Finding the biaxial strain in its plane that gives PtSn2Se5S (single layer) a target minimum direct gap

The goal is a minimum direct gap of 1.21 eV, within 0.01 eV, for PtSn2Se5S (single layer), and the setting we vary is the biaxial strain in its plane. All runs use LDA in GPAW. The geometries were taken from an earlier relaxation with PBEsol. The calculations can only be carried out at 0, +1.5, +3 and +4.5 %, so the answer has to come from among these settings.

Starting from +1.5 %, the result is 1.17 eV. The value is too low, and one run cannot show which direction helps, so we add a run at 0 %, giving 1.11 eV. A linear estimate based on the last two runs suggests about +2.5 %, so the next run is at +3 %, which comes out at 1.21 eV. With that, the result sits within the tolerance of the target, and the search closes after three runs.

The table below lists every run described above, in the order they were carried out.

```
strain (%)  minimum direct gap (eV)
1.5                            1.17
0                              1.11
3                              1.21
```